### Matching a set maximum zone-centre phonon frequency without LO shift among crystals that contain silicon

Target: a maximum zone-centre phonon frequency without LO shift of 317 cm⁻¹, within 30 cm⁻¹, among 11 crystals that contain silicon. Candidates are run one by one with rev-vdW-DF2 in CP2K 2026.2. Candidates and their mean nearest-neighbour distance, known from earlier calculations:

| candidate | structure | mean nearest-neighbour distance (Å) |
|---|---|---|
| SiSnC2 | P-6m2 | 1.95 |
| SiH2S | P4/mmm | 1.81 |
| Ti2Si | R-3m | 2.47 |
| SiO2 | I4/mcm | 1.67 |
| Ca2SiO4 | I4/mmm | 1.95 |
| TiNiSi | half-Heusler | 2.41 |
| SiGe3 | C2/m | 2.42 |
| Si2SnC | Fmm2 | 2.01 |
| SiSn | zinc blende | 2.63 |
| SiSnSe2S2 | P2/m | 2.46 |
| SiGe | P3m1 | 2.40 |

The choice is guided by earlier results for crystals that contain silicon: where the mean nearest-neighbour distance is larger, the maximum zone-centre phonon frequency without LO shift is mostly lower. The first candidate is SiO2. Its maximum zone-centre phonon frequency without LO shift comes out at 1008 cm⁻¹. Above the target. A larger mean nearest-neighbour distance is tried with TiNiSi (2.41 Å), which gives 337 cm⁻¹. This is the crystal the search was for, and no further candidate is checked.